# Finding the strain along [001] under uniaxial stress that gives Li2MgZrO4 (I-4m2) the wanted volume per atom

The task is to find out at which strain along [001] under uniaxial stress the volume per atom of Li2MgZrO4 (I-4m2) equals 10.01 Å³, within 0.01 Å³, using calculations with PBEsol in SIESTA 5.4.2. The available settings are -0.8, 0, +0.8 and +1.6 %, and runs can only be done at these values.

We start at 0 % and get 9.95 Å³.

The current result is too low. We can use what we know, namely that stretching a crystal usually gives it more volume, to pick +1.6 % as the next setting. It gives 10.06 Å³.

A linear estimate based on the last two runs points to about +0.87 %. At +0.8 %, the nearest available setting, the result is 10.01 Å³.

This falls within the tolerance, so the search is finished.